A search of platinum-doped crystals that contain ruthenium for a given substitution energy

Exercise: which of 8 platinum-doped crystals that contain ruthenium has a substitution energy of -1.1 eV, within 0.1 eV? The substitution energy is calculated one candidate at a time with PBEsol in VASP 6.6.1.

Values of distance to the site's neighbours for the candidates, known from earlier calculations, are given in the table.

| candidate | crystal structure | defect | mean distance to neighbours (Å) |
|---|---|---|---|
| IrRu | R-3m | Pt-doped, cell of 32 atoms | 2.7109 |
| ThRu2 | I4_1/amd | Pt-doped, +1% biaxial strain in the (001) plane, cell of 24 atoms | 2.7178 |
| Al2NiAgRu | I4mm | Pt-doped, cell of 25 atoms | 2.8045 |
| IrRu5 | R32 | Pt-doped, cell of 24 atoms | 2.6838 |
| NbAl2Ru | I-4m2 | Pt-doped, cell of 32 atoms | 2.7788 |
| Al4RhRu3 | Im-3m | Pt-doped, cell of 32 atoms | 2.6098 |
| RuSb2 | Pnnm | Pt-doped, cell of 24 atoms | 2.6738 |
| NiRuGe2 | Pmn2_1 | Pt-doped, cell of 32 atoms | 2.5123 |

Among platinum-doped crystals that contain ruthenium, a larger distance to the site's neighbours mostly goes with a lower substitution energy, according to earlier results. The search uses this rule.

Start with Pt-doped RuSb2. The result is -0.4 eV.

The result exceeds the target. We therefore choose Pt-doped Al2NiAgRu, whose distance to the site's neighbours is larger (2.8045 Å), and obtain -1.1 eV.

Since this agrees with the target -1.1 eV, the crystal sought has been found.